This search goes through 9 crystals that contain carbon one at a time, calculating the Young's modulus with PET-OMat-S in UPET, until one reaches 349.3 GPa within 8.0 GPa.

For each candidate, the formation energy from earlier calculations is as follows:

| candidate | structure | formation energy (eV/atom) |
|---|---|---|
| TaVC2 | R-3m | -0.52 |
| HfVMoC2 | R3m | -0.47 |
| Ge2PbC3 | P3m1 | 0.86 |
| Zr2Hf2CN3 | R-3m | -1.62 |
| Cr6C5 | C2/m | -0.05 |
| Cr4GaTlC2 | P-6m2 | 0.01 |
| HfTa3Al2C2 | P3m1 | -0.60 |
| Nb3Si3C5 | Cm | 0.14 |
| Ta2Nb2VC5 | Imm2 | -0.54 |

For crystals that contain carbon, earlier results show that a higher formation energy mostly goes with a lower Young's modulus. The choice of candidate follows this.

1. The first candidate is Ta2Nb2VC5, with a Young's modulus of 433.1 GPa.
2. The value is too high, so the next candidate, Nb3Si3C5, has a higher formation energy (0.14 eV/atom). It yields 316.4 GPa.
3. A linear estimate from the last two points suggests a formation energy near -0.05 eV/atom. The closest remaining candidate is Cr6C5, at -0.05 eV/atom, giving 345.4 GPa.

This is the crystal sought, so the search ends here.